## Selecting from crystals that contain aluminium by mean nearest-neighbour distance

Among 13 crystals that contain aluminium, the aim is a mean nearest-neighbour distance of 1.827 Å within 0.030 Å. Candidates are calculated one after another with SevenNet-l3i5 in SevenNet.

The mean atomic mass, already known, is listed for each candidate below.

| candidate | mean atomic mass (u) |
|---|---|
| Al3NiW (I4mm) | 65 |
| AlGa2P3 (Imm2) | 43 |
| ZnAlInO4 (R3m) | 39 |
| Li2AlGaO4 (C222_1) | 22 |
| AlGaIn3Sb5 (Cm) | 105 |
| MgZn2Al2Si3N8 (Pm) | 25 |
| Sc2AlGaO6 (R3) | 28 |
| AlGa2N3 (P3m1) | 35 |
| Al6NiRh3IrRu (Fmmm) | 69 |
| AlIn3P4 (P-43m) | 62 |
| La2ScAlO6 (R3) | 45 |
| AlCu2Ag (P2/m) | 65 |
| ScAl5N6 (R3) | 22 |

For crystals that contain aluminium, earlier results point to a trend: a higher mean atomic mass mostly comes with a larger mean nearest-neighbour distance. The choice of candidates follows it. The first candidate is ZnAlInO4, with a mean nearest-neighbour distance of 1.968 Å. The next candidate, MgZn2Al2Si3N8, has a lower mean atomic mass (25 u), as the last result was too high. It gives 1.820 Å. That is close enough to 1.827 Å, so the search stops after two runs.